## Setting the strain normal to the plane of NaCl (rock salt) by means of biaxial strain in the (001) plane

This section looks for the biaxial strain in the (001) plane that gives NaCl (rock salt) a strain normal to the plane of −0.60 %, within 0.06 %. All runs use PBEsol in GPAW. Calculations are available only at -1.5, -0.75, +0.75 and +1.5 %.

A first calculation at +0.75 % yields −0.30 %.

A result that is too high calls for a change of setting. The change is chosen because a crystal that is stretched in a plane usually gets thinner across it. +1.5 % is taken next. It yields −0.59 %.

The result matches the target of −0.60 % within the tolerance. No further run is needed.